**Finding the biaxial strain in the (0001) plane at which CoPd (R-3m) reaches a target density**

For CoPd (R-3m), the question was which biaxial strain in the (0001) plane would bring the density to 10.892 g/cm³, within 0.020 g/cm³. Runs with PBEsol in VASP 6.6.1 were made to settle it. Calculations were limited to the settings -2.25, -1.5, -0.75 and 0 %.

We began at 0 % and obtained 10.775 g/cm³. At this stage the value was too low. It is known that stretching a crystal usually lowers its density. The search therefore continued with −1.5 %, and the result was 10.982 g/cm³. According to a straight line through the two latest points, the target lay near −0.85 %. A run at −0.75 %, as close to this as possible, gave 10.879 g/cm³. This was within the tolerance of the target, and the search ended after three runs.